At what biaxial strain in the (001) plane does the density of ZrVC2 (P4/mmm) reach 6.361 g/cm³, within 0.020 g/cm³? Calculations with PET-OMat-S in UPET 0.3.1 were used to find out. Bear in mind that we can only look at -1.5, 0, +1.5 and +3 %, since those are the settings for which runs can be done here.

A first calculation at +1.5 % yields 6.061 g/cm³. The value so far is too low. Since stretching a crystal usually lowers its density, the next setting to try is −1.5 %, which gives 6.354 g/cm³. This is within the tolerance of the target, so the search stops here after two runs.